# Finding the pressure that gives Cd5Te3Se2 (I-4m2) a chosen lattice parameter c

For Cd5Te3Se2 (I-4m2), the lattice parameter c is to reach 32.07 Å, within 0.05 Å. The pressure needed for this is found with PBE calculations in VASP. Runs are available only at 0, 1, 2, 3 and 4 GPa.

The search starts at 3 GPa. This gives 31.29 Å.

The result so far is too low. Since pressure usually shortens the lattice parameters, the next setting is 1 GPa. It gives 31.80 Å.

A linear estimate from the last two runs puts the target near -0.1 GPa. The closest available setting is 0 GPa, which gives 32.08 Å.

This is within the tolerance. The search ends here.